## Crystals that contain iron screened for a target net spin moment per atom

Which of 11 crystals that contain iron has a net spin moment per atom of 0.41 μB, to within 0.06 μB? Candidates are calculated one after another with PBE in VASP 6.6.1.

Previous calculations give the following values of the mean nearest-neighbour distance for the candidates.

| candidate | structure | mean nearest-neighbour distance (Å) |
|---|---|---|
| AlFe2B2 | Cmmm | 2.0109 |
| Mn2Fe2Ni3Pd | Pmmm | 2.5380 |
| FeNi | WC type | 2.5141 |
| Mn2CdFe4Sn | R-3m | 2.6103 |
| Fe4C | P-43m | 1.7905 |
| FePd3B2 | Fmm2 | 2.2943 |
| Fe2Ni | CdI2 type | 2.5212 |
| MnFeCoNi | Amm2 | 2.4670 |
| MnFeCoNi2 | Pm | 2.4720 |
| Fe2NiPdB2 | Fmm2 | 2.1933 |
| Ba2VFeO6 | P4/mmm | 2.1003 |

For crystals that contain iron, previous results show a tendency for the net spin moment per atom to be larger where the mean nearest-neighbour distance is larger. This is used to guide the search.

1. The first candidate is Mn2Fe2Ni3Pd, whose net spin moment per atom comes out as 1.85 μB.
2. With the value too high, Ba2VFeO6 is chosen next for its smaller mean nearest-neighbour distance of 2.1003 Å. The calculation returns 0.39 μB.

This crystal therefore meets the target of 0.41 μB within the tolerance and is the one sought.